# Tuning the volume per atom of ZrHf3Si4 (Pmm2) by pressure

I now ask what pressure brings the volume per atom of ZrHf3Si4 (Pmm2) to 16.44 Å³, allowing a tolerance of 0.07 Å³. To find out, I carried out a series of PBE calculations in VASP. The available data are limited to the settings 0, 3, 6, 9 and 12 GPa.

The first run, at 0 GPa, gives 17.88 Å³. The search has so far produced a value that is too high. As pressure lowers the volume per atom, the setting to try next is 6 GPa. Its result is 16.93 Å³.

Drawing a straight line through the two most recent points, I expect the target at about 9.1 GPa. The nearest setting I can use is 9 GPa, giving 16.56 Å³. I continued in the same direction, to 12 GPa, since the previous step had not gone far enough. The result there is 16.22 Å³. The search ends without a setting that satisfies the tolerance. I find the target of 16.44 Å³ enclosed by the results of the neighbouring settings 9 GPa and 12 GPa, yet both miss it by too much. The closest result is 16.56 Å³, for 9 GPa. Interpolating linearly between the two, I estimate that the target would be reached at about 10.1 GPa.